We want to find the pressure that brings the volume per atom of BeTe (zinc blende) to 21.92 Å³, give or take 0.03 Å³, using PBEsol in VASP. Runs can be done at 0, 0.5, 1, 1.5 and 2 GPa, but not at any setting in between or beyond.

At 0 GPa, the first result is 22.09 Å³. Physics helps here: pressure lowers the volume per atom. As the current value is too high, we move to 0.5 GPa. The result is 21.92 Å³. That is close enough to the target of 21.92 Å³, so the search ends after two runs.